Which of 11 films that contain sulfur has a band gap of 2.90 eV, within 0.10 eV? We calculated the band gap one candidate at a time with PBEsol in Quantum ESPRESSO. From earlier calculations, the candidates have the following values of mean nearest-neighbour distance.

```
candidate	crystal structure	film	mean nearest-neighbour distance (Å)
HgS(110)	–	12 Å, S at the surface	2.486
Sn5Se4S(11-20)	R-3m	6.3 Å	2.730
InS(010)	Pnnm	5.3 Å	2.640
MgCd2S3(11-20)	P3m1	4.1 Å	2.409
InCd2CuS4(100)	I-42m	11.3 Å	2.366
Be2Cd3TeS4(100)	I-4m2	5.8 Å	2.283
Li2S(111)	antifluorite	13.1 Å	2.428
Zn2BeS3(11-20)	P3m1	3.7 Å	2.124
Si5S2O8(0001)	–	9 Å, S at the surface	1.662
CaCdS2O8(010)	Amm2	3.5 Å	1.629
AgPS3(010)	C2/m	13.5 Å	2.125
```

For films that contain sulfur, earlier results show a smaller band gap mostly where the mean nearest-neighbour distance is larger, so this trend guides the search.

1. The first candidate is HgS(110), whose band gap comes out as 0.38 eV.
2. The value is below the target, and the next candidate therefore has a smaller mean nearest-neighbour distance. For Si5S2O8(0001), with 1.662 Å, the result is 2.89 eV.

That is close enough to the target, 2.90 eV, and the search ends with this crystal after two runs.